Biaxial strain in the (0001) plane needed for a chosen band gap in Rb2PdC2 (P-3m1)

Goal: find the biaxial strain in the (0001) plane that gives Rb2PdC2 (P-3m1) a band gap of 1.739 eV, to within 0.006 eV. Each run is an r2SCAN calculation in GPAW 26.7.0. All crystal structures had been relaxed with PBE before these calculations. We can only run the calculations at -1.5, -0.75, 0, +0.75 and +1.5 %.

Starting at 0 % yields 1.681 eV. Below target. With only one run the direction is unclear, so we test +0.75 %, which gives 1.652 eV. The linear estimate is about -1.50 %. We use -1.5 %, the nearest setting, and obtain 1.737 eV. This is within the tolerance, so the search ends.